We sought, among 10 crystals that contain oxygen, a crystal with an electronic permittivity of 3.276 to within 0.100. Candidates were calculated one after another with SG4 using VASP 6.6.1.

The following table gives the band gap of the candidates, taken from earlier calculations.

```
candidate	structure	band gap (eV)
SrBi2O6	P-31m	1.3
TiZnO3	R-3	3.0
BaZrO3	cubic perovskite	3.2
Mg2Al3GaO8	R-3m	4.4
AlAgO2	R-3m	1.5
SrAs2O6	P-31m	3.6
Mg2AlGa3O8	R-3m	3.5
Al3InO4	Amm2	2.1
SrBiAsO6	P312	1.7
Ba2MgO3	P-3m1	2.0
```

Among crystals that contain oxygen, a larger band gap has mostly been found together with a lower electronic permittivity in earlier results, and the selection of candidates was guided accordingly. For TiZnO3, the first candidate, the calculation yields 5.878. Since the result is too high, Mg2Al3GaO8, whose band gap is larger at 4.4 eV, was calculated next, giving 3.246. The result lies within the tolerance, and this crystal is therefore the one sought.